Calculations with PBEsol in VASP 6.6.1 were used to find the biaxial strain in the (0001) plane that brings the density of GaIn4Sb2P3 (R3m) to 5.127 g/cm³ within 0.010 g/cm³. Within this data set, the setting takes the values -1.5, -0.75, 0, +0.75 and +1.5 % only.

The first run, at -0.75 %, gives 5.216 g/cm³. It is known that stretching a crystal usually lowers its density. As the value so far is too high, the next run used 0 % and yielded 5.162 g/cm³.

A linear estimate based on the last two runs gives about +0.49 %. Of the available settings, +0.75 % is closest. It yields 5.107 g/cm³. Neither 0 % nor +0.75 %, which are neighbouring settings, gives a result within the tolerance of the target, although the target of 5.127 g/cm³ lies between their results. The closer of the two is +0.75 %, at 5.107 g/cm³. The target would be reached at about +0.48 % on a straight line between them.